Out of 8 crystals of space group R3m that contain selenium we seek one whose effective hole mass is 0.59 mₑ to within 0.01 mₑ, computing the effective hole mass for one candidate at a time with LDA in SIESTA.

The table below summarises the band gap for each candidate, taken from earlier calculations.

\begin{tabular}{lr}
\hline
candidate & band gap (eV) \\
\hline
MgPbSe2 & 1.083 \\
Na2Li2TeSe & 2.181 \\
ZnSe & 1.377 \\
Zn5Se2S3 & 1.589 \\
MgZn3Cd3Se7 & 0.876 \\
Mg5TeSe2S2 & 1.280 \\
Cd5Se2S3 & 0.688 \\
ZnCd3Te3Se & 0.420 \\
\hline
\end{tabular}

A guide for the search comes from earlier results for crystals of space group R3m that contain selenium. Within this group, a larger band gap mostly goes with a larger effective hole mass.

The first candidate is ZnCd3Te3Se, with an effective hole mass of 0.15 mₑ.

Since the value is too low, the next crystal should have a larger band gap. The choice is Zn5Se2S3, at 1.589 eV, and it yields 0.36 mₑ.

The value is too low, so the search turns to a larger band gap: Na2Li2TeSe, at 2.181 eV, gives 0.59 mₑ.

The result matches the target of 0.59 mₑ within the tolerance, and this crystal is the one sought. The search ends after three runs.